# Finding the biaxial strain in the (0001) plane that sets the strain normal to the plane of TaCr5N6 (P-6m2)

Which biaxial strain in the (0001) plane brings the strain normal to the plane of TaCr5N6 (P-6m2) to 1.212 %? We accept results within 0.100 %. Each run is done with VASP at the PBE level. Runs can be done at -3, -1.5, +1.5 and +3 % and nowhere else. Any answer has to come from one of these settings.

The first run, at +3 %, gives -1.134 %. So far the result is too low. From physics, a crystal that is stretched in a plane usually gets thinner across it. The next setting is chosen on the side this points to. +1.5 % gives -0.582 %. Drawing a straight line through the last two results gives about -3.4 %. The next run is at -3 %, the nearest option. The result is 1.265 %. This value is close enough to the target of 1.212 %. The search took three runs.